For SiSn3C4 (P-43m), the biaxial strain in the (001) plane is sought at which the strain normal to the plane equals 1.94 % to within 0.20 %. The runs use PBE in the unnamed plane-wave code. Calculations can be done at -2.4, -1.2, +1.2 and +2.4 % and at no other setting.

A first calculation at +1.2 % yields -1.02 %. It is known that a crystal that is stretched in a plane usually gets thinner across it. With the current value too low, the search continues at -1.2 %, which yields 1.00 %. A linear estimate from the last two runs puts the target at about -2.3 %. The nearest available setting, -2.4 %, gives 1.97 %. This is within the tolerance, and the search ends.